At which strain along [100] under uniaxial stress does the density of LaSO (Cmce) come to 5.233 g/cm³, within 0.004 g/cm³? Calculations with MACE-MPA-0 in MACE are used to answer this. Results can be obtained for -1.5, -0.75, 0, +0.75 and +1.5 %, and for no setting in between or beyond.

Starting at 0 %, the result is 5.267 g/cm³.

So far the result is too high. It is known that stretching a crystal usually lowers its density. This points to +1.5 % as the next setting, and it gives 5.225 g/cm³.

Runs at 0 % and +1.5 % lie on either side of the target, so +0.75 % is tried in between, giving 5.246 g/cm³.

The target of 5.233 g/cm³ lies between the results for the neighbouring settings +0.75 % and +1.5 %. Neither result is within the tolerance, so the search ends without a match. The closest is +1.5 % at 5.225 g/cm³, and linear interpolation places the target near +1.21 %.